This memo sets out a search for the share of Cd replaced by Hg giving CdTe (zinc blende) a mean nearest-neighbour distance of 2.9098 Å within 0.0004 Å, using RPBE calculations in the unnamed code. Calculations can only be run at the following settings: 0, 25, 50, 75 and 100 %.

Starting at 100 %, the value obtained is 2.9257 Å. Because the first setting was at the edge of the range and its value was too high, the remaining settings all lie in one direction. 50 % follows and returns 2.9152 Å. A straight line through the last two runs reaches the target at about 24 %. The nearest available setting is 25 %, which gives 2.9111 Å. The last step went the right way but not far enough, so the next run was at 0 %. It gives 2.9090 Å. The bracketing settings 0 % and 25 % are neighbours, and neither brings the result within tolerance of the target, which is 2.9098 Å. Of the two, 0 % is closer, at 2.9090 Å. A linear fit between them meets the target at approximately 10 %.